For Au (fcc), the pressure giving a transverse speed of sound of 1.07 km/s (within 0.01 km/s) is determined by a series of PET-OMAD-S runs in UPET 0.3.1. No settings other than 0, 1.5, 3, 4.5 and 6 GPa were considered in the runs.

At 0 GPa, the first run yields 0.95 km/s. A value that is too low was obtained in the first run, which used the extreme setting. Only one side is therefore left, and 3 GPa is run next, giving 1.04 km/s. Linear estimation from the last two results gives about 4.0 GPa. At 4.5 GPa, the nearest setting available, 1.07 km/s is obtained. The target is thus met within the tolerance after three runs.

For reference, the runs are collected below in chronological order.

| pressure (GPa) | transverse speed of sound (km/s) |
|---|---|
| 0 | 0.95 |
| 3 | 1.04 |
| 4.5 | 1.07 |